**Selecting among crystals that contain selenium by maximum zone-centre phonon frequency without LO shift**

This section looks for one among 12 crystals that contain selenium with a maximum zone-centre phonon frequency without LO shift of 278 cm⁻¹, within 7 cm⁻¹. Candidates are calculated one at a time with PET-OMat-S in UPET. The following table collects known values. It lists the volume per atom of each candidate, as found in earlier calculations.

\begin{tabular}{lrr}
\hline
candidate & structure & volume per atom (Å³) \\
\hline
Pb7Te6Se & C2/m & 34.67 \\
TaVSe4 & Cmmm & 22.75 \\
MgCd3Te2Se2 & P3m1 & 32.47 \\
Zn3HgSe2S2 & Pmm2 & 23.42 \\
SrHfSb2Se2 & P4mm & 26.27 \\
Pb6TeSe2S3 & P2/m & 29.53 \\
LiPSe2 & P4/mmm & 18.18 \\
Sn2SeS & Pmm2 & 26.79 \\
ZnCd3PbTe4Se & C222 & 35.84 \\
HgPb4Te4Se & R3m & 33.43 \\
Sn5Se4S & R-3m & 27.19 \\
CoSe & NiAs type & 14.75 \\
\hline
\end{tabular}

Among crystals that contain selenium, the volume per atom and the maximum zone-centre phonon frequency without LO shift mostly move in opposite directions. So a larger volume per atom points to a lower maximum zone-centre phonon frequency without LO shift. This guides the next choice.

The search starts with Pb7Te6Se. It gives 112 cm⁻¹.

The result is too low. The next candidate is TaVSe4, with a smaller volume per atom of 22.75 Å³. It gives 277 cm⁻¹.

That matches the target. No further crystal needs to be checked.